**Tuning the band gap of Ga3InO6 (Cm) by strain along [010] under uniaxial stress**

The aim here is a band gap of 1.613 eV for Ga3InO6 (Cm), accurate to 0.004 eV, and the setting to vary is the strain along [010] under uniaxial stress. All runs use PBE in VASP. It is worth stating the constraint explicitly: the only settings available for runs are 0, +0.75, +1.5 and +2.25 %.

The first run, at 0 %, gives 1.633 eV. With the first run at one end of the range and its value too high, there is only one direction left to search. +0.75 % comes next and yields 1.613 eV. This result is within the tolerance, so the search is finished.